Which of these 8 crystals that contain tin reaches a minimum direct gap of 3.418 eV (within 0.200 eV)? We check one candidate after another with RS-DDH calculations in the unnamed code. These calculations start from structures that had already been relaxed with r2SCAN.

The mean atomic mass is already known for every candidate, as listed below.

| candidate | structure | mean atomic mass (u) |
|---|---|---|
| Sc2GeSnO7 | Cm | 36 |
| GaAuSnS4 | I-4 | 73 |
| GaAgSnS4 | I-4 | 61 |
| Sc2TiSnO7 | Cm | 33 |
| NaGaSnS4 | I-4 | 49 |
| Zn2SiSnO6 | R3 | 37 |
| LiGaSnS4 | I-4 | 46 |
| Sc2SiSnO7 | Cm | 32 |

Among crystals that contain tin, a higher mean atomic mass has mostly gone together with a smaller minimum direct gap in earlier results, which helps guide the choice here.

Starting with Sc2SiSnO7, we get 7.037 eV. That is too high. The next candidate, GaAgSnS4, has a higher mean atomic mass (61 u) and gives 2.738 eV. That is too low. The next candidate, NaGaSnS4, has a lower mean atomic mass (49 u) and gives 3.972 eV. We stopped here without a match. Going by the results so far and the rule we searched with, the crystal we want should have a mean atomic mass between 49 u and 61 u, but none of the untried candidates falls in that range. The closest we got was NaGaSnS4, at 3.972 eV.